At which strain along [11-20] under uniaxial stress does GaInCuO4 (R3m) attain a uniaxial stress of -1.544 GPa, within a tolerance of 0.100 GPa? Calculations with PBE in VASP are used to answer this. The set of admissible settings is restricted to -1.5, -0.75, +0.75 and +1.5 %.

The search begins at +0.75 %, where the result is 0.607 GPa.

At this stage the result is too high. It is known that more stretching needs more tensile stress. The search therefore moves to -1.5 %, where the calculated value is -1.544 GPa.

This is sufficiently close to -1.544 GPa, and the search concludes at this point.